The aim is to find the biaxial strain in the (100) plane at which the volume per atom of Si3Ge3N8 (Cc) reaches 11.55 Å³, within 0.02 Å³. This is determined with PBE calculations in the unnamed code. Runs are available at -1, 0, +1 and +2 % and at no intermediate or further settings.

At 0 %, the first calculation gives 11.71 Å³. Because stretching a crystal usually gives it more volume, a value that is too high indicates which side to search. The next setting was −1 %, and the result was 11.55 Å³. This meets the target within the tolerance. The search stops here, with two runs made in total.